## Finding the pressure that gives W2SiC (R-3m) the wanted mean nearest-neighbour distance

Task: find the pressure at which the mean nearest-neighbour distance of W2SiC (R-3m) reaches 2.2827 Å, within 0.0005 Å. We answer this with r2SCAN calculations in VASP. Pick the setting from this list: 0, 1.5, 3 and 4.5 GPa. Other values cannot be run.

At 3 GPa, the first run gives 2.2766 Å.

The value so far is too low. Since pressure usually brings the atoms closer together, we move to 0 GPa. It gives 2.2827 Å. The result is within the tolerance. The search is done.